Screening crystals of two elements by density

A density of 8.5 g/cm³, to within 0.2 g/cm³, is wanted from among 14 crystals of two elements. The density is worked out in VASP 6.6.1 with PBE+rVV10, one crystal at a time. The mean atomic mass of each candidate is already known and is listed below.

\begin{tabular}{lrr}
\hline
candidate & structure & mean atomic mass (u) \\
\hline
TmS & rock salt & 100.5 \\
MoSe2 & P6\_3/mmc & 84.6 \\
Mg3Sb2 & P-3m1 & 63.3 \\
GaP & wurtzite & 50.3 \\
AlCl & rock salt & 31.2 \\
ZnCu & CsCl type & 64.5 \\
MgO2 & Pa-3 & 18.8 \\
TaS2 & P6\_3/mmc & 81.7 \\
GaN & wurtzite & 41.9 \\
MoTe2 & P6\_3/mmc & 117.0 \\
HgS & zinc blende & 116.3 \\
TaSe2 & CdI2 type & 113.0 \\
SiC & zinc blende & 20.0 \\
TiSi2 & Fddd & 34.7 \\
\hline
\end{tabular}

Earlier results suggest a rule for crystals of two elements. Those with a higher mean atomic mass mostly show a higher density, and the next candidate is picked accordingly.

The search starts with TmS, whose density comes out at 7.9 g/cm³. The result falls short. Choosing a higher mean atomic mass leads to TaSe2 (113.0 u), which gives 8.5 g/cm³. Having found the crystal that meets the target, the search stops after two runs.